Calculations with optB88-vdW in SIESTA 5.4.2 are used to search 12 crystals that contain indium for one with a band gap of 0.786 eV, within 0.030 eV. Only one candidate is calculated at a time. The table below lists the formation energy of the candidates, taken from earlier calculations.

| candidate | formation energy (eV/atom) |
|---|---|
| Ga2In2Se3S (P3m1) | -0.6009 |
| In2Ni3Sn2 (C2/m) | -0.1155 |
| AlGaInN3 (P3m1) | -0.8045 |
| Sc3InN4 (Cmmm) | -1.8204 |
| AlGaIn4P6 (P3m1) | -0.3053 |
| AlGaIn4As6 (P3m1) | -0.2912 |
| InAuNCl (R3m) | 0.0421 |
| AlGaIn4N6 (P3m1) | -0.4384 |
| ScInN2 (P4/mmm) | -1.1237 |
| GaInP2 (P3m1) | -0.2715 |
| In2SbN (P3m1) | 0.1976 |
| AlIn4Sb5 (R3m) | -0.1284 |

Earlier results for crystals that contain indium show that those with a higher formation energy mostly have a smaller band gap. This is used to guide the choice of the next candidate.

InAuNCl is calculated first. The result is 0.000 eV. A value below the target calls for a crystal with a lower formation energy. The choice falls on ScInN2 (-1.1237 eV/atom), which yields 0.261 eV. Since the result falls short of the target, the next candidate should have a lower formation energy. Sc3InN4 is chosen (-1.8204 eV/atom), and 0.810 eV is obtained. This crystal meets the target within the tolerance, and no further candidates are examined after three runs.